## Finding the pressure that gives TiNb (R-3m) a chosen Fermi velocity

We want the pressure that brings the Fermi velocity of TiNb (R-3m) to 4.06 ×10⁵ m/s, to within 0.01 ×10⁵ m/s. Calculations with PBE in Elk 10.4.9 are used to find it. The workflow can run calculations only at 0, 2.5, 5 and 10 GPa.

The search begins with a run at 0 GPa, which gives 3.92 ×10⁵ m/s. The first run used the setting at one end of the available range, and its result was too low. That leaves only the settings on one side, so the workflow moves on to 5 GPa, which gives 4.06 ×10⁵ m/s. The result is within the tolerance, which ends the search.